# Selection of a crystal by effective electron mass among crystals that contain oxygen

The task is to find which of 15 crystals that contain oxygen has an effective electron mass of 0.24 mₑ, within 0.03 mₑ. The effective electron mass is calculated for one candidate at a time with PBEsol in FLEUR. Values of minimum direct gap for each candidate, from earlier calculations, are listed below.

\begin{tabular}{lr}
\hline
candidate & minimum direct gap (eV) \\
\hline
ZrGe2SnO6 (Fm-3m) & 1.6 \\
HfTi3O8 (C222) & 2.3 \\
LuMgScO4 (I4mm) & 3.0 \\
LuYO3 (P3m1) & 4.3 \\
SrTi2PbO6 (P4/mmm) & 2.1 \\
ZrGe2SnO8 (Cmmm) & 1.8 \\
KBaZrNbO6 (F-43m) & 2.3 \\
BaZrAl2O6 (R32) & 3.1 \\
LiRhO2 (R-3m) & 1.4 \\
ScAl2InO6 (R3) & 3.5 \\
AlGaIn2O6 (R3) & 2.2 \\
LuScO3 (P3m1) & 3.9 \\
Mg2ZnCdO4 (Pm) & 1.2 \\
ZrO2 (P2\_1/c) & 3.7 \\
LiBiO3 (R-3c) & 0.8 \\
\hline
\end{tabular}

Earlier results for crystals that contain oxygen show that those with a larger minimum direct gap mostly have a larger effective electron mass. This guides the choice of candidates. The search starts with HfTi3O8, which gives 0.66 mₑ. Above target. Next is Mg2ZnCdO4, with a smaller minimum direct gap (1.2 eV). Result: 0.24 mₑ. This crystal is the one sought, and the search ends.